Here we search 13 crystals of space group I4/mmm for a product of resistivity and mean free path of 13.30 ×10⁻¹⁶ Ω m², allowing 0.30 ×10⁻¹⁶ Ω m². The calculations use PBE in VASP 6.6.1 and treat one candidate at a time. Earlier calculations provide the volume per atom of every candidate, which we collect here.

| candidate | volume per atom (Å³) |
|---|---|
| MnAu2 | 16.887 |
| CaNi2Si2 | 15.470 |
| CaPd2As2 | 19.462 |
| YAu2 | 21.231 |
| SrPd2As2 | 20.419 |
| NbPd3 | 15.579 |
| Hf2Zn | 19.803 |
| CaRh2P2 | 15.871 |
| BaPd2As2 | 21.922 |
| RhRu4 | 13.861 |
| Zr2TaC3 | 12.373 |
| CaAu2Si2 | 19.279 |
| LaPt2B2C | 13.623 |

Earlier results for crystals of space group I4/mmm show that those with a larger volume per atom mostly have a larger product of resistivity and mean free path. We use this to guide the choice of candidates.

We begin with CaRh2P2, which gives 22.91 ×10⁻¹⁶ Ω m². We are above the target, and a crystal with a smaller volume per atom comes next: Zr2TaC3, at 12.373 Å³. Its result is 13.22 ×10⁻¹⁶ Ω m². That matches the target of 13.30 ×10⁻¹⁶ Ω m², so this is the crystal we wanted, and the search is complete after two runs.